**Finding the biaxial strain in the (100) plane that gives SiGe2Sn (Pm) a chosen mean nearest-neighbour distance**

Using PBE in Quantum ESPRESSO 7.5, we look for the biaxial strain in the (100) plane that brings the mean nearest-neighbour distance of SiGe2Sn (Pm) to 2.473 Å, within 0.002 Å. Calculations are available at -1.5, -0.75, 0, +0.75 and +1.5 % and at no other settings.

At 0 %, the first run gives a value of 2.486 Å.

We know that stretching a crystal usually moves its atoms apart. With the current value too high, this points to −1.5 % as the next setting, which gives 2.469 Å.

The target is bracketed by the runs at −1.5 % and 0 %. A run at −0.75 %, in between, gives 2.478 Å.

Here the search stops without success. The results for the neighbouring settings −1.5 % and −0.75 % fall on opposite sides of 2.473 Å, and both miss the tolerance. The closer one is −1.5 %, at 2.469 Å. A straight-line estimate between them gives about −1.17 %.